Among 9 crystals that contain caesium, we look for one with an effective hole mass of 0.73 mₑ within 0.05 mₑ, calculating the effective hole mass with LDA in Quantum ESPRESSO for one candidate at a time. The table below collects the band gap of every candidate from earlier calculations.

```
candidate                   band gap (eV)
Cs2Pb2Br3Cl3 (Cm)                   1.541
CsKH2F4 (I422)                      6.288
CsPbBr3 (cubic perovskite)          1.174
CsLiO (P6_3/mmc)                    1.730
Cs2ZnS2 (Ibam)                      2.682
CsRbIn2Br3F3 (R3m)                  2.298
CsGe3P3 (Pmc2_1)                    0.644
Cs2In2Br3F3 (R3m)                   2.334
Cs3KCl4 (Im-3m)                     4.669
```

Among crystals that contain caesium, a larger band gap mostly goes with a larger effective hole mass, according to earlier results. The search uses this to pick the next candidate.

The search starts at CsRbIn2Br3F3, whose effective hole mass is 1.23 mₑ. To bring the result down, we take a crystal with a smaller band gap, namely CsPbBr3 at 1.174 eV. Its result is 0.11 mₑ. The last two results, joined by a straight line, point to a band gap of about 1.796 eV. Among the candidates left, CsLiO with 1.730 eV is nearest, and its result is 0.76 mₑ. The result matches the target within the tolerance, which identifies this crystal as the one sought.